The biaxial strain in the (0001) plane at which SiC (P6_3mc) has a volume per atom of 10.33 Å³ (tolerance 0.02 Å³) is determined from a series of PBE calculations with VASP 6.6.1. Calculations are available only at -2.4, -1.6, -0.8 and 0 %.

An initial calculation at 0 % gives 10.50 Å³. It is known that stretching a crystal usually gives it more volume. As the value so far is too high, the search continued with -0.8 %. The result was 10.34 Å³. This meets the target within the tolerance. No further runs were made.